At which thickness of a film with (100) faces does the electron affinity of NaCuSe (P4/nmm) reach 3.181 eV, within 0.007 eV? We answer this with PBEsol calculations in GPAW. The available settings are 4, 6, 8.1 and 10.1 Å, and no others can be used for a run.

The starting run at 10.1 Å comes out at 3.461 eV. The first run used a setting at one end of the range, and its value came out too high. That leaves only settings on one side, so the next run uses 8.1 Å, which gives 3.178 eV. This matches the target of 3.181 eV within the tolerance, so the search stops after two runs.